We look for the biaxial strain in the (001) plane at which Cu2SeO (P-4m2) has an in-plane stress of -1.317 GPa. A deviation of up to 0.200 GPa is accepted. Each run is a PET-OMat-S calculation with UPET. Runs can be done at -1.6, -0.8, +0.8 and +1.6 % and nowhere else. Any answer has to come from one of these settings.

The first run, at +1.6 %, gives 1.718 GPa. The last result is too high. The relevant physics is that more stretching needs more tensile stress. -0.8 % lies on the side this suggests. Its result is -0.659 GPa.

A straight line through the last two points hits the target near -1.46 %. Running at -1.6 %, the closest setting, gives -1.290 GPa. This matches -1.317 GPa within the tolerance. No further runs are needed.